At which pressure does the change in volume per atom of W5Mo3 (P2) reach -3.7 %, within 0.2 %? Calculations with PET-MAD-S 1.6 in UPET answer this. Calculations are available only at the following settings: 4, 8, 12 and 16 GPa.

A first calculation at 12 GPa yields -5.2 %.

The result falls short of the target. A second run at 8 GPa, needed to find the direction, yields -3.6 %.

Here the result meets the tolerance, and the search ends.

The runs, interpolated, give about 8.25 GPa as the setting for exactly -3.7 %.